### Determination of the strain along [010] under uniaxial stress yielding a specified minimum direct gap for CaMgSi2O6 (C2/c)

Calculations with PBE+D3(BJ) in CP2K were used to find the strain along [010] under uniaxial stress at which CaMgSi2O6 (C2/c) attains a minimum direct gap of 4.889 eV, within 0.005 eV. Before the present calculations, all structures had been relaxed using PBE. Runs are restricted to the settings -1.5, -0.75, 0, +0.75 and +1.5 %.

At 0 %, the first calculation yielded 4.916 eV.

As the value was too high and the direction of change was not yet known, a second run was made at -1.5 %. It gave 4.961 eV.

According to a straight line through the two latest results, the target lies at about +0.90 %. At +0.75 %, the nearest possible setting, 4.890 eV was obtained.

This result is within the tolerance, so the search was concluded.